For ScAl2N3 (P3m1), the strain along [1-100] under uniaxial stress yielding a volume per atom of 11.774 Å³ to within 0.010 Å³ is sought. PET-MAD-S 1.6 calculations with UPET are used for this purpose. Runs could be performed at 0, +1.5, +3 and +4.5 % only.

A value of 11.850 Å³ results from the initial calculation at +3 %.

The current value was too high. Given that stretching a crystal usually gives it more volume, a run at +1.5 % was carried out, and 11.780 Å³ was found.

With this value, the target of 11.774 Å³ is reached within the tolerance after two runs, and the search was stopped.